**Selecting from crystals of the NiAs type that contain sulfur by volume per atom**

Runs with PET-OMat-S in UPET are used to find a crystal with a volume per atom of 21.4 Å³, within 0.6 Å³. There are 13 crystals of the NiAs type that contain sulfur to choose from, and they are calculated one at a time.

The candidates and their known mean atomic mass are listed below.

```
candidate,mean atomic mass (u)
ZnS,48.7
InS,73.4
NiS,45.4
ZrS,61.6
YS,60.5
VS,41.5
FeS,44.0
MgS,28.2
PdS,69.2
NaS,27.5
PbS,119.6
CdS,72.2
BaS,84.7
```

For crystals of the NiAs type that contain sulfur, earlier results link mean atomic mass and volume per atom. A higher value of one mostly comes with a higher value of the other. The choice of candidates follows this.

The first run is for ZrS. It gives 17.7 Å³. This result is too low. A crystal with a higher mean atomic mass is therefore next. This is InS, with a mean atomic mass of 73.4 u. It gives 23.5 Å³. A linear estimate gives about 69.1 u for the mean atomic mass. Among the remaining crystals, PdS at 69.2 u is nearest. It gives 16.4 Å³. The target is higher than this. A higher mean atomic mass is needed. CdS, with 72.2 u, yields 21.2 Å³. The tolerance is met. The search ends after four runs.